For ScVGe4 (F222), the question is at which biaxial strain in the (010) plane the mean nearest-neighbour distance reaches 2.6541 Å, within 0.0020 Å. Calculations with PET-OMat-S in UPET 0.3.1 answer it one run at a time. Only the following settings can be computed: -1, -0.5, 0, +0.5 and +1 %.

A first calculation at 0 % yields 2.6676 Å. With the current result too high, physics offers a clear hint: stretching a crystal usually moves its atoms apart. Following that hint, the search moves to -1 %, which gives 2.6427 Å.

The last two points, joined by a straight line, suggest about -0.54 %. So the next run is at -0.5 %, the nearest setting, with a result of 2.6549 Å. The value now falls within the accepted range around the target, so the search is complete after three runs.